# Screening of crystals of three elements by band gap

Among 10 crystals of three elements, a crystal with a band gap of 2.04 eV is sought, within a tolerance of 0.06 eV. Each candidate is calculated in turn, with TASK in GPAW. The geometries were not relaxed in these calculations but taken from an earlier relaxation with r2SCAN+D3(BJ).

As a guide, the mean atomic mass of each candidate is tabulated below.

```
candidate         mean atomic mass (u)
Be2Br3Cl (Cm)                     48.9
Zn2PI (P3m1)                      72.2
ZrHf2S6 (P-31m)                   71.2
Zr2HfS6 (P-31m)                   61.5
Pt3SnS8 (P-3m1)                   80.0
Ga2TeSe (P6_3mc)                  86.5
SnSeS (P6_3mc)                    76.6
WSeS (P-6m2)                      98.3
WSeS (P3m1)                       98.3
Ga2SeS (Cm)                       62.6
```

Among crystals of three elements, a higher mean atomic mass has in earlier results mostly gone with a smaller band gap, and the selection is made accordingly. The search began with Pt3SnS8. Its band gap came out as 1.24 eV. The value lies below the target. The next calculation was for Zn2PI, which has a lower mean atomic mass (72.2 u), and the result was 2.03 eV. This identifies the crystal in question, and no further candidates were examined.